Screening crystals that contain arsenic for a specified density

Aim: to find which of 16 crystals that contain arsenic has a density of 4.8 g/cm³, within 0.2 g/cm³. The density is calculated with PET-MAD-S 1.6 in UPET, one candidate at a time. Below is the known mean atomic mass of every candidate.

```
candidate     structure  mean atomic mass (u)
RbCaAs           P4/nmm                    67
Al5As3P2             Cm                    42
Al2In3SbAs4          Cm                    82
TaNb2AsO10           Pm                    43
In2B2AsN3            Cm                    46
AlBBiAs             R3m                    80
AlGaIn2SbAs3       Pmm2                    84
K2Be2SbAs         P-6m2                    49
MgSiAs2            R-3m                    51
Ag3Bi2AsSe6       P-3m1                   108
In4AsP3           P-43m                    78
GaIn5As3N3           Cm                    76
Au4Pb2SbAs2P         Cm                   150
Al4Sb3As            R3m                    69
Cu4BiAs2PS4          Pm                    64
AlGa2AsP2          P3m1                    51
```

The choice is guided by earlier results for crystals that contain arsenic: in most of them, a higher mean atomic mass is accompanied by a higher density.

1. The calculation of K2Be2SbAs, as first candidate, yields 3.2 g/cm³.
2. The result falls short of the target. The next candidate therefore has a higher mean atomic mass: In4AsP3 (78 u), which gives 4.9 g/cm³.

That identifies the crystal in question, and the search stops here.